Target: a density of 7.536 g/cm³ within 0.100 g/cm³. Candidates: 16 crystals that contain tellurium. Calculations: r2SCAN+rVV10, VASP 6.6.1, one at a time. The table gives the known mean atomic mass of each candidate.

```
candidate     structure  mean atomic mass (u)
Ga2Sn2Te5         P-3m1                 112.8
Sb4Te3S3             Cm                  96.6
CdMoTeO6        P-42_1m                  48.0
ReSnTe4            P2/m                 135.9
AlPbTe3           P-31m                 123.4
ReSnTe2Se2           Pm                 119.7
Ti4Te7Se             Pm                  97.0
VTe2               Pa-3                 102.0
W4Te3Se3S2         P3m1                 118.3
Mo4Te5SeS2           Cm                  97.1
Ge2Bi4Te5Se3        R3m                 132.6
GaInTe2             R3m                 109.9
HfPd4Te5Se5        P3m1                 109.1
WMo3Te8            Imm2                 124.4
Mo2Te2SeS         P-6m2                  93.0
Pd4SnTe5Se5        P3m1                 105.1
```

Among crystals that contain tellurium, a higher mean atomic mass has mostly gone with a higher density in earlier results. The choice of candidate follows this trend.

First candidate: GaInTe2, with a density of 5.508 g/cm³. Too low. Next candidate, higher in mean atomic mass: Ge2Bi4Te5Se3 (132.6 u), with 7.543 g/cm³. The target is 7.536 g/cm³, and this crystal meets it. Total: two runs.